KNiF3 (cubic perovskite) and biaxial strain in the (001) plane: a step-by-step search for a wanted volume per atom

In this example we want to find the biaxial strain in the (001) plane at which the volume per atom of KNiF3 (cubic perovskite) comes to 12.507 Å³, within 0.050 Å³. We answer this with calculations using r2SCAN in the unnamed code. Only -3, -1.5, 0, +1.5 and +3 % are available as settings for the runs, and any answer must be chosen from among them.

A first run at 0 % gives us 12.760 Å³. Because the current value is too high, we need to push it the other way. Here a basic physical fact helps: stretching a crystal usually gives it more volume. Following it, we choose -3 % and obtain 12.229 Å³. If we draw a straight line through the two most recent results, it meets the target near -1.4 %. We therefore run at -1.5 %, the closest available setting, and get 12.490 Å³. This is close enough to 12.507 Å³ to count as a match, so no further runs are needed. In total we made three runs.

Before moving on, let us collect the runs we have just described in one table, keeping the order in which they were done.

```json
[
  {"strain (%)": 0, "volume per atom (Å³)": 12.760},
  {"strain (%)": -3, "volume per atom (Å³)": 12.229},
  {"strain (%)": -1.5, "volume per atom (Å³)": 12.490}
]
```